## Controlling the density of NiIrCl6 (C2) by strain along [100] under uniaxial stress

The question is at which strain along [100] under uniaxial stress the density of NiIrCl6 (C2) reaches 4.564 g/cm³, within 0.005 g/cm³. Calculations with PBE+D3(BJ) in GPAW answer it. Calculations are available only at -4.5, -3, -1.5 and 0 %, so the answer must be chosen from these settings.

The first run, at 0 %, gives 4.462 g/cm³.

The value so far is too low. Since stretching a crystal usually lowers its density, the next run uses -1.5 %, which gives 4.497 g/cm³.

From a linear estimate based on the last two runs, the target should lie near -4.4 %. The run at -4.5 %, the nearest available setting, gives 4.566 g/cm³.

The target of 4.564 g/cm³ is thereby reached within the tolerance, after three runs in total.